Finding the strain along [001] under uniaxial stress at which ReO3 (ReO3 type) reaches a chosen maximum zone-centre phonon frequency without LO shift

For ReO3 (ReO3 type), the question is what strain along [001] under uniaxial stress gives a maximum zone-centre phonon frequency without LO shift of 693.46 cm⁻¹, within 1.00 cm⁻¹. Runs at different settings were calculated in MACE 0.3.16 with MACE-MPA-0. It should be kept in mind that runs are possible only at -1, 0, +1 and +2 %.

The search starts at 0 %, where the result is 696.79 cm⁻¹. The value is above the target. Since a single run does not show the direction, a second run at +2 % is needed, and it gives 690.86 cm⁻¹.

Drawing a straight line through the last two results puts the target at about +1.1 %. The closest available setting is +1 %, and there the value is 693.87 cm⁻¹. With this value inside the tolerance, the search is finished.